Searching crystals that contain gallium for a given elastic constant C11

Among 11 crystals that contain gallium, I looked for one with an elastic constant C11 of 98 GPa, give or take 10 GPa. Each candidate was calculated separately with PET-OMat-S in UPET 0.3.1. Here is the formation energy for each candidate, taken from earlier calculations:

```
candidate	formation energy (eV/atom)
Al3GaSb3As (R3m)	-0.20
Ga3AsPN (P3m1)	-0.17
Al4GaSb5 (R3m)	-0.15
Ga3AlN4 (P-43m)	-0.75
Lu6AlGaC2 (P4/mmm)	-0.54
ScGaN2 (P4/mmm)	-0.93
ThGa2Ru2 (I4/mmm)	-0.48
BaGaCuH6 (F-43m)	-0.08
AlGaMo6 (Pm-3)	-0.18
Al2GaN3 (I4/mmm)	-0.84
GaInPt (half-Heusler)	-0.48
```

Earlier results for crystals that contain gallium show that a higher formation energy mostly goes with a lower elastic constant C11, so that's a useful guide for picking the next candidate.

Starting with AlGaMo6, the calculated elastic constant C11 is 369 GPa. Since the result is above the target, I picked a crystal with a higher formation energy, Al4GaSb5 with -0.15 eV/atom, and got 91 GPa. This crystal fits 98 GPa, which means the search is over after two runs.